On the strain along [0001] under uniaxial stress required for a prescribed volume per atom of Al5GaN6 (P31m)

For Al5GaN6 (P31m), the strain along [0001] under uniaxial stress is sought that yields a volume per atom of 10.440 Å³, with a tolerance of 0.010 Å³. Answers are obtained from PBEsol calculations carried out with VASP. Runs could be performed exclusively at -4.5, -3, -1.5 and 0 %, and no intermediate settings were considered.

We begin at 0 %, which gives 10.612 Å³.

The value obtained so far is too high. Since stretching a crystal usually gives it more volume, the next run used −3 %, which gave 10.435 Å³.

The result agrees with the target of 10.440 Å³ within the tolerance, which concludes the search.

The interpolated setting for exactly 10.440 Å³ is approximately −2.92 %.